# BaHf2PbO6 (P4/mmm): finding the biaxial strain in the (001) plane that gives a chosen volume per atom

The target is a volume per atom of 14.29 Å³ for BaHf2PbO6 (P4/mmm), to within 0.03 Å³. Runs with PBEsol in VASP at different values of the biaxial strain in the (001) plane are used to locate it. The calculations are restricted to the following settings: -1.6, -0.8, 0, +0.8 and +1.6 %.

The initial setting is 0 %, and it gives 14.10 Å³. Because stretching a crystal usually gives it more volume, a result that is too low tells us which side of the range to try next. We therefore choose +1.6 % and obtain 14.44 Å³.

Drawing a straight line through the two most recent points gives roughly +0.89 % for the target. The closest setting we can use is +0.8 %, and it yields 14.27 Å³. This is within the tolerance, and the search ends with three runs in total.